**Candidates for a given maximum zone-centre phonon frequency without LO shift among crystals of four elements**

The question addressed is which of 8 crystals of four elements has a maximum zone-centre phonon frequency without LO shift of 300.3 cm⁻¹, within 20.0 cm⁻¹. The maximum zone-centre phonon frequency without LO shift is calculated one candidate at a time with PET-OMat-S in UPET 0.3.1.

Below, the candidates are listed together with their bulk modulus, known from earlier calculations.

```
candidate    structure  bulk modulus (GPa)
Nb2InCoS2           Pm                 134
LiCrSeS            R3m                  55
Ti2Al2Cu3Ag         Pm                 118
HfVMo2O8          C222                 172
Mn3FeNi3Pt       P-4m2                 108
YNi2P2C         I4/mmm                 161
ZrV2CN2           Imm2                 251
Ga2InSbAs2        P3m1                  46
```

For crystals of four elements, it is known from earlier results that a higher bulk modulus mostly goes with a higher maximum zone-centre phonon frequency without LO shift. Candidates are chosen with this in mind.

1. A first calculation was made for YNi2P2C, giving 1109.5 cm⁻¹.
2. The last result lies above the target, which points to a crystal with a lower bulk modulus. Ga2InSbAs2, at 46 GPa, produces 233.4 cm⁻¹.
3. A linear estimate from the last two results places the target near a bulk modulus of 55 GPa. The closest remaining candidate is LiCrSeS, at 55 GPa, for which 304.3 cm⁻¹ was obtained.

The target is reached with LiCrSeS, whose result is 304.3 cm⁻¹, after three runs.